For Zn2SiGeN4 (P2_1), the biaxial strain in the (001) plane is varied until the volume per atom comes to 10.947 Å³ within 0.010 Å³, with each run calculated by PET-MAD-S 1.6 in UPET. Runs are possible only at the following settings: -0.5, 0, +0.5 and +1 %.

Starting at +0.5 %, the calculation gives 10.870 Å³. The value so far is too low. Because stretching a crystal usually gives it more volume, the next run uses +1 %, which gives 10.944 Å³. The search is complete after two runs, since the value meets the tolerance.